### Searching crystals of three elements for a given band gap

Which of 13 crystals of three elements has a band gap of 2.53 eV, within 0.20 eV? Candidates are calculated one at a time, using GLLB-SC in GPAW 26.7.0. Before these calculations, each structure was relaxed with rev-vdW-DF2.

For every candidate, the mean atomic mass is already known:

```
candidate          mean atomic mass (u)
Tl2SnTe3 (C2/m)                  151.71
Al2PCl (P-6m2)                    30.10
SiPbP2 (R3m)                      74.31
Mo2SeS3 (P3m1)                    61.18
Sc2Ge2Te5 (P-3m1)                 97.02
Sn2SeS (Pmn2_1)                   87.11
AlB2N3 (Cmcm)                     15.10
PbTiO3 (P4mm)                     60.61
Ge4SeS3 (R3m)                     58.21
Ge2TeSe (Pmc2_1)                  87.96
Ge8Se7S (Pm)                      72.87
SnPb3Br8 (P-6m2)                 114.96
ZnCd2F6 (Immm)                    44.91
```

Earlier results cover crystals of three elements. In these, the band gap is mostly smaller where the mean atomic mass is higher. The search uses this as a guide.

First up: ZnCd2F6, with a calculated band gap of 6.07 eV. Too high. SnPb3Br8, with a higher mean atomic mass of 114.96 u, comes next. It yields 4.03 eV. The result exceeds the target. So the search moves to a higher mean atomic mass, picking Tl2SnTe3 (151.71 u). The result is 0.43 eV. The search ends without a match. Based on the results so far and the rule that guided the search, the wanted crystal should have a mean atomic mass between 114.96 u and 151.71 u. No untried candidate falls in that range. The closest result was that of SnPb3Br8, at 4.03 eV.